### Searching films with (11-20) faces for a given ionisation energy

Among 13 films with (11-20) faces, I looked for one with an ionisation energy of 6.0 eV, give or take 0.1 eV. Each candidate was calculated separately with PBEsol in VASP.

Here is the band gap for each candidate, taken from earlier calculations:

<table>
<tr><th>candidate</th><th>crystal structure</th><th>film</th><th>band gap (eV)</th></tr>
<tr><td>GaAgO2(11-20)</td><td>R-3m</td><td>4.5 Å</td><td>0.91</td></tr>
<tr><td>NaLuS2(11-20)</td><td>R-3m</td><td>7.7 Å</td><td>2.50</td></tr>
<tr><td>YNbSN2(11-20)</td><td>P-6m2</td><td>7.3 Å</td><td>0.69</td></tr>
<tr><td>GaInAsN(11-20)</td><td>P3m1</td><td>3.7 Å</td><td>1.77</td></tr>
<tr><td>MgCdTeS(11-20)</td><td>P3m1</td><td>6.5 Å</td><td>2.03</td></tr>
<tr><td>MgCdSeS(11-20)</td><td>P3m1</td><td>10.4 Å</td><td>1.99</td></tr>
<tr><td>Al3Ga2Sb2As3(11-20)</td><td>R3m</td><td>4.2 Å</td><td>1.50</td></tr>
<tr><td>SiGe4Sn(11-20)</td><td>P3m1</td><td>8.2 Å, H-capped</td><td>0.91</td></tr>
<tr><td>LiGaO2(11-20)</td><td>R-3m</td><td>8.7 Å</td><td>2.62</td></tr>
<tr><td>MgZn3O4(11-20)</td><td>R3m</td><td>8.1 Å</td><td>1.55</td></tr>
<tr><td>AlBSbN(11-20)</td><td>R3m</td><td>6.8 Å</td><td>0.32</td></tr>
<tr><td>Mg3Hg2SeS4(11-20)</td><td>R3m</td><td>4.1 Å</td><td>2.06</td></tr>
<tr><td>Zn3Cd2Te2S3(11-20)</td><td>R3m</td><td>6.1 Å</td><td>1.87</td></tr>
</table>

For films with (11-20) faces, earlier results suggest that those with a larger band gap mostly have a higher ionisation energy too. That helps narrow down which candidate to try. The first candidate is GaAgO2(11-20), and its ionisation energy comes out at 5.3 eV. Too low. Moving to a larger band gap, the next candidate is Zn3Cd2Te2S3(11-20) (1.87 eV), which gives 5.6 eV. Too low means going to a larger band gap. For LiGaO2(11-20) (band gap 2.62 eV) the result is 6.0 eV. This one meets the target of 6.0 eV, so the search ends here after three runs.